Among 10 point defects in crystals that contain gallium, we seek one whose substitution energy equals 2.536 eV within 0.100 eV. The substitution energy is computed with MACE-MPA-0+D3(BJ) in MACE 0.3.16, for a single candidate per run. For each candidate, the change in volume per atom is known from previous calculations, as listed here.

```
candidate      crystal structure                                                                defect  change in volume (%)
AlGaO3                      C2/m                                            Cd-doped, cell of 30 atoms                  5.16
Ga4Te3S                       Cm                                            Zn-doped, cell of 32 atoms                  0.27
AlGa3In2SbAs5                 Cm                                            Ge-doped, cell of 36 atoms                 −1.27
Ga3InSb2As2                 P3m1  Al-doped, +1.6% biaxial strain in the (0001) plane, cell of 32 atoms                 −0.07
GaInN2                       R3m                                            Pb-doped, cell of 28 atoms                  4.05
GaTlSeS                     P3m1                                            Sb-doped, cell of 32 atoms                  0.65
Ga3InSe3S                   P3m1                                            Ge-doped, cell of 32 atoms                 −0.64
GaInTeSe                    P3m1                                            As-doped, cell of 32 atoms                  0.15
AlGa2SbP2                   P3m1                                            Sn-doped, cell of 24 atoms                  3.13
AlGaBi2O6                     R3                                            Mg-doped, cell of 40 atoms                 −2.31
```

To guide the choice, we rely on a trend seen in earlier results for point defects in crystals that contain gallium: where the change in volume per atom is larger, the substitution energy is mostly higher as well.

The first calculation, for Sb-doped GaTlSeS, gives 1.439 eV. The result is below the target. We therefore choose a candidate with a larger change in volume per atom, namely Sn-doped AlGa2SbP2 (3.13 %), and obtain 1.345 eV. Contrary to the rule of thumb, Sn-doped AlGa2SbP2 took us further from the target. The change in volume per atom evidently does not decide everything, and the search goes on. We are below the target and go to a larger change in volume per atom: the calculation for Pb-doped GaInN2, with a change in volume per atom of 4.05 %, yields 2.470 eV. This crystal is therefore the one we were looking for, and the search ends after three runs.